We search 11 films that contain arsenic for an ionisation energy of 4.49 eV, within 0.10 eV. Each candidate is calculated in turn with PBE in VASP 6.6.1.

Earlier calculations give the band gap for each candidate. These values are listed below.

| candidate | crystal structure | film | band gap (eV) |
|---|---|---|---|
| AlGa2As2P(100) | Imm2 | 8.0 Å | 1.16 |
| AlIn2As2P(11-20) | P3m1 | 8.4 Å | 1.22 |
| Al4SbAs3(010) | Cm | 8.3 Å | 1.03 |
| Al2InBi2As(010) | Cm | 4.5 Å | 1.17 |
| PbSbAsO6(11-20) | P312 | 10.4 Å | 2.45 |
| LuYBiAs(11-20) | R3m | 4.2 Å | 0.70 |
| Ga3In2As5(100) | Imm2 | 4.2 Å | 1.48 |
| RbAsF6(11-20) | R-3 | 3.9 Å | 5.35 |
| AlGa3SbAs3(11-20) | P3m1 | 10.3 Å | 0.94 |
| Ga2In3As4P(11-20) | R3m | 8.4 Å | 0.97 |
| CdAs(001) | Pbca | 12.3 Å | 0.38 |

Earlier results for films that contain arsenic show that those with a larger band gap mostly have a higher ionisation energy. This guides the choice.

RbAsF6(11-20) is calculated first. The ionisation energy is 9.16 eV. The result exceeds the target. We move to AlGa3SbAs3(11-20), with a smaller band gap of 0.94 eV, and get 4.90 eV. A straight line through the last two results puts the target at a band gap of about 0.52 eV. Of those left, CdAs(001) is nearest, with 0.38 eV. It gives 4.48 eV. This meets the target of 4.49 eV. The search ends here.